Calculations with TPSS in VASP 6.6.1, one candidate at a time, look for a density of states near the Fermi level of 0.30 states/eV per atom within 0.01 states/eV per atom among 10 crystals of space group P-3m1 that contain nitrogen.

Below are the volumes per atom of all candidates, as calculated earlier.

```
candidate	volume per atom (Å³)
HfMoN2	10.9
Zr2HfN3	11.9
TaNb2CN2	11.0
Zr2NbN3	11.7
ZrMoN2	11.1
Zr2TiN3	11.3
Hf2TeN2	16.4
Nb2VCN2	10.3
WMoN2	10.2
CrMoN2	9.1
```

Among crystals of space group P-3m1 that contain nitrogen, those with a larger volume per atom have mostly had a lower density of states near the Fermi level in earlier results, which guides the search.

Starting with Hf2TeN2: density of states near the Fermi level 0.12 states/eV per atom. Since the result falls short, the next pick has a smaller volume per atom: Zr2NbN3 at 11.7 Å³, yielding 0.38 states/eV per atom. The result is too high, which points to a larger volume per atom. The next candidate is therefore Zr2HfN3, with a volume per atom of 11.9 Å³, and it gives 0.31 states/eV per atom. This crystal is the one looked for, and the search ends here.